## Search among crystals of space group Pmm2 by formation energy

Using GPAW 26.7.0 and PBEsol, the formation energy of 14 crystals of space group Pmm2 is calculated one candidate at a time until a value of -2.864 eV/atom within 0.100 eV/atom is found. For every candidate, the mean atomic mass is available in advance, as listed here.

```
candidate    mean atomic mass (u)
NiPd2Rh                      93.6
BaSr3Sn4O12                  53.4
CoAg3                        95.6
K2La2BiSb                   114.5
Nb2CuBiO6                    55.4
BaZr2SnO6                    53.4
Sc2TaNbAg4                   99.4
AlGaInSb3                    96.1
MnNi6Pt                      75.3
Ti3NbO8                      30.4
SiSn3O8                      42.7
In4BiSb2P                   117.8
KTiSeO                       45.5
FeNiPdPt                    104.0
```

A trend is known from earlier results for crystals of space group Pmm2: a higher mean atomic mass mostly goes with a higher formation energy. It is applied here to guide the choice.

The search starts with K2La2BiSb, which gives -0.456 eV/atom. With the result too high, BaSr3Sn4O12 is calculated next, as its mean atomic mass of 53.4 u is lower. The value obtained is -2.314 eV/atom. A straight line through the last two results puts the target at a mean atomic mass of about 35.3 u. Of the remaining candidates, Ti3NbO8 comes nearest (30.4 u) and gives -2.918 eV/atom. The target of -2.864 eV/atom is met, so this is the crystal that was looked for.